On the thickness of a hydrogen-capped film with (100) faces required for a prescribed band gap of SiGe (Pmma)

We determine the thickness of a hydrogen-capped film with (100) faces at which the band gap of SiGe (Pmma) reaches 1.11 eV to within 0.05 eV, using PBE calculations performed with Quantum ESPRESSO 7.5. The crystal structures were relaxed beforehand with PBEsol. Calculations could be carried out only at 3.9, 5.9, 7.9 and 9.8 Å.

A first calculation is made at 3.9 Å, giving 2.17 eV. A result that is too high at the outermost setting leaves only one direction open. The subsequent run therefore used 5.9 Å, for which the value was 1.56 eV. The last step went in the right direction but not far enough, so the next run is made further on, at 9.8 Å. It gives 1.10 eV. With this result inside the tolerance, the search is complete after three runs in total.